Searching crystals of space group P-6m2 that contain iron for a chosen density of states near the Fermi level

The task: find, among 8 crystals of space group P-6m2 that contain iron, a crystal whose density of states near the Fermi level comes within 0.1 states/eV per atom of 1.3 states/eV per atom. The unnamed code computes one candidate after the other with PBE.

Each candidate's volume per atom comes from earlier calculations and appears in the table below.

<table>
<tr><th>candidate</th><th>volume per atom (Å³)</th></tr>
<tr><td>Cr3Fe3Sn2</td><td>14.265</td></tr>
<tr><td>Mn3Fe3Sn2</td><td>13.878</td></tr>
<tr><td>Fe3Mo3Sn2</td><td>15.952</td></tr>
<tr><td>Sc2Fe2N3Cl3</td><td>15.945</td></tr>
<tr><td>V3Fe3Sn2</td><td>14.720</td></tr>
<tr><td>MnFe3</td><td>10.311</td></tr>
<tr><td>Cr3Fe3Ge2</td><td>12.080</td></tr>
<tr><td>La2ScFeO6</td><td>14.833</td></tr>
</table>

Earlier data on crystals of space group P-6m2 that contain iron suggest that the volume per atom and the density of states near the Fermi level move apart: a larger volume per atom mostly comes with a lower density of states near the Fermi level. The choice of candidates follows this.

1. The first candidate is Cr3Fe3Sn2, and its density of states near the Fermi level comes out at 0.7 states/eV per atom.
2. Too low. We turn to MnFe3, whose volume per atom is smaller at 10.311 Å³, and obtain 1.3 states/eV per atom.

This is the crystal the search is after, found after two runs.